Screening crystals that contain indium for their band gap

The task here is to find, among 16 crystals that contain indium, a crystal whose band gap is 0.629 eV within 0.100 eV. Each candidate is calculated in turn with r2SCAN in the unnamed code. The crystal structures used here had been relaxed beforehand with PBEsol.

As a guide, the following table lists the known mean atomic mass of each candidate.

| candidate | mean atomic mass (u) |
|---|---|
| In2O3 (Ia-3) | 55.53 |
| Al3In2As2P3 (Cm) | 55.34 |
| AlIn2Sb3 (P3m1) | 103.65 |
| AlInO3 (Cm) | 37.96 |
| InFe3Rh4 (Pmmm) | 86.75 |
| In5As3N2 (R3m) | 82.69 |
| Sc4AlInN6 (Pm) | 33.81 |
| In8As4PN3 (R3m) | 80.70 |
| In2Co3Te2 (R-3m) | 94.52 |
| Ga2In2SbP3 (Cm) | 72.97 |
| InSn2 (P2) | 117.41 |
| In4B2Sb5N (P3m1) | 91.98 |
| Al2Ga4In6As9N3 (P3m1) | 72.42 |
| ScGa2InN4 (P3m1) | 44.41 |
| MgIn2O4 (spinel) | 45.42 |
| Ga3In2AsN4 (P1) | 56.98 |

To guide the choice, we rely on earlier results for crystals that contain indium: in these, a higher mean atomic mass is mostly found together with a smaller band gap.

For Al2Ga4In6As9N3, the first candidate, the calculation yields 0.000 eV. This is too low, so the next candidate should have a lower mean atomic mass. We take In2O3, with a mean atomic mass of 55.53 u, and obtain 1.651 eV. Since the value is too high, we choose Ga3In2AsN4, which has a higher mean atomic mass of 56.98 u. The calculation yields 0.603 eV. This crystal therefore meets the target of 0.629 eV within the tolerance, and the search ends after three runs.